Our target is a bulk modulus of 53 GPa, with a tolerance of 1 GPa. The candidates are 9 crystals that contain tellurium. We compute their bulk moduli one by one with PBEsol in the unnamed plane-wave code.

Earlier calculations give the mean nearest-neighbour distance of each candidate. The table below lists these values.

```
candidate,structure,mean nearest-neighbour distance (Å)
Mg4Zn3CdTe8,R3m,2.69
Zn2Cd4Te3S3,C2,2.51
Hg4Te3Se,P-4m2,2.76
Ga2HgTe4,I-42m,2.67
Sr3TeO6,R-3,2.10
BaMo3Te3,P6_3/m,2.84
CdCu2SiTe3Se,Cm,2.47
Al2Ga2GeSb2Te,C2,2.53
RbBiTe2,P6_3/mmc,3.26
```

For crystals that contain tellurium, earlier results link the mean nearest-neighbour distance to the bulk modulus. A larger mean nearest-neighbour distance mostly comes with a lower bulk modulus. The search follows this trend. The search begins with Hg4Te3Se, which gives 44 GPa. The result falls short of the target. The next candidate should have a smaller mean nearest-neighbour distance. We take Ga2HgTe4, whose mean nearest-neighbour distance is 2.67 Å, and obtain 33 GPa. For Ga2HgTe4, the value went the wrong way. So the mean nearest-neighbour distance does not fully determine the outcome. The search goes on. We are below the target. We therefore move to a smaller mean nearest-neighbour distance. The candidate CdCu2SiTe3Se has 2.47 Å and gives 59 GPa. A straight line through the last two results puts the target at a mean nearest-neighbour distance of about 2.52 Å. Of the remaining crystals, Al2Ga2GeSb2Te comes nearest, with 2.53 Å. It gives 52 GPa. The value matches the target within the tolerance. This crystal is the one sought, found after four runs.